### Finding the biaxial strain in the (001) plane that gives YRe2SiC (Cmcm) a chosen density

We look for the biaxial strain in the (001) plane at which the density of YRe2SiC (Cmcm) reaches 10.71 g/cm³ within 0.02 g/cm³, and answer this with PET-OMat-S calculations in UPET. Only the settings -2, -1, 0, +1 and +2 % are open to calculation.

A first calculation at 0 % gives 10.60 g/cm³. So far the result is too low, and stretching a crystal usually lowers its density. The search therefore continues with -2 % and obtains 10.84 g/cm³.

A linear estimate from the last two runs places the target near -0.9 %. We run at -1 %, the closest setting available, and obtain 10.71 g/cm³. This is close enough to the target of 10.71 g/cm³, which ends the search after three runs.